The target is a volume per atom of 10.97 Å³ ± 0.01 Å³ for SiC (Cm). The strain along [010] under uniaxial stress is varied, and each setting is evaluated with MACE-MPA-0 in MACE 0.3.16. No settings other than -0.8, 0, +0.8 and +1.6 % are accessible in the calculations.

The search was started at 0 %, where a value of 10.92 Å³ was obtained. It is known that stretching a crystal usually gives it more volume. Because the current value is too low, +0.8 % was chosen next, and it yielded 10.97 Å³. This is within the tolerance of the target, and the search was ended after two runs.